### Screening films with (11-20) faces that contain arsenic by electron affinity

Among 12 films with (11-20) faces that contain arsenic, we look for a crystal whose electron affinity equals 4.148 eV within 0.040 eV. Each candidate is calculated in turn with LDA in CP2K 2026.2. The calculations start from structures relaxed with PBE.

For each candidate, the band gap is known from earlier calculations and appears in the table below.

```
candidate            crystal structure   film  band gap (eV)
Al4GaAs5(11-20)                    R3m  6.1 Å          0.326
Al3Ga2As5(11-20)                   R3m  8.1 Å          1.091
Al4GaSb2As3(11-20)                 R3m  6.3 Å          0.202
Al2AsP(11-20)                      R3m  7.9 Å          1.232
Ga5As3P2(11-20)                    R3m  6.0 Å          0.358
In5Sb2As2P(11-20)                  R3m  4.5 Å          1.276
Al2Ga3Sb3As2(11-20)                R3m  4.3 Å          1.276
Ga5As4P(11-20)                     R3m  6.0 Å          0.326
In3AsP2(11-20)                    P3m1  6.4 Å          0.583
Al3SbAsP(11-20)                   P3m1  4.1 Å          1.873
GaInAs2(11-20)                    P3m1  8.4 Å          1.046
In5As4N(11-20)                     R3m  6.3 Å          0.419
```

We rely on earlier results for films with (11-20) faces that contain arsenic, in which a larger band gap mostly accompanies a smaller electron affinity, to select among the candidates.

The first candidate, Al2Ga3Sb3As2(11-20), gives 3.947 eV. Since the result is too low, the next candidate has a smaller band gap. For GaInAs2(11-20) (1.046 eV), we obtain 4.169 eV. This meets the target: GaInAs2(11-20) gives 4.169 eV, and the search takes two runs.